The volume per atom of ZrN (rock salt) should come to 12.17 Å³, give or take 0.01 Å³. We vary the strain along [110] under uniaxial stress and compute the volume per atom with SevenNet-l3i5 in SevenNet. The search is limited to -2.4, -1.6, -0.8 and 0 %. Runs at other settings are not possible.

Starting at 0 % yields 12.28 Å³. So far the result is too high. We know that stretching a crystal usually gives it more volume. This points to −1.6 %, which gives 12.21 Å³. A straight line through the last two runs reaches the target near −2.51 %. The closest available setting is −2.4 %, which gives 12.17 Å³. That matches 12.17 Å³ within the tolerance, and the search is done.

Below is the full list of runs, in the order they were made.

\begin{tabular}{lr}
\hline
strain (\%) & volume per atom (Å³) \\
\hline
0 & 12.28 \\
-1.6 & 12.21 \\
-2.4 & 12.17 \\
\hline
\end{tabular}